Using SevenNet 0.13.0 with SevenNet-0, the elastic constant C11 was computed candidate by candidate to find which of 14 crystals of space group P6_3/mmc comes to 90.3 GPa within 7.0 GPa.

From earlier calculations, the volume per atom is already known for every candidate. These values are collected below.

| candidate | volume per atom (Å³) |
|---|---|
| Ag2AuSn3 | 23.797 |
| ScInSe3 | 27.387 |
| NaFeSn | 20.165 |
| GaInS3 | 21.875 |
| KLiS2 | 24.086 |
| Zr2TaC | 17.064 |
| Hf2GaC | 16.692 |
| Ni2AuSn3 | 19.309 |
| Zn2Al2O5 | 10.576 |
| Pt2Sb3 | 22.867 |
| ZrNi2Sb | 16.148 |
| Zr2CO | 12.822 |
| Al | 16.456 |
| BaGeO3 | 14.839 |

For crystals of space group P6_3/mmc, earlier results indicate that the elastic constant C11 is mostly lower where the volume per atom is larger. This relation was used to choose candidates.

The first candidate is Ag2AuSn3, with a calculated elastic constant C11 of 71.6 GPa.

Below target. Next is Pt2Sb3, chosen for its smaller volume per atom (22.867 Å³), with the result 62.3 GPa.

Contrary to the rule of thumb, the value for Pt2Sb3 lies further from the target, which indicates that the volume per atom alone does not decide the outcome. Since the value is below the target, the next choice is GaInS3, whose volume per atom is smaller at 21.875 Å³. The result is 89.0 GPa.

Hence this crystal is the one being looked for, and no further candidates need to be examined.